# Finding the strain along [11-20] under uniaxial stress that gives Hf5Al2C3 (R-3m) a chosen mean nearest-neighbour distance

Calculations in VASP with PBE are used here. They should find the strain along [11-20] under uniaxial stress at which Hf5Al2C3 (R-3m) reaches a mean nearest-neighbour distance of 2.394 Å, within 0.001 Å. We may pick from -3.6, -2.4, -1.2 and 0 %. No other setting can be run.

The first run, at 0 %, gives 2.411 Å. Here the result is too high. It is known that stretching a crystal usually moves its atoms apart. Following this, we try −1.2 %. It yields 2.403 Å. The linear estimate from the last two runs is −2.5 %. Nearest to that is −2.4 %, which gives 2.395 Å. This is within the tolerance. The search ends.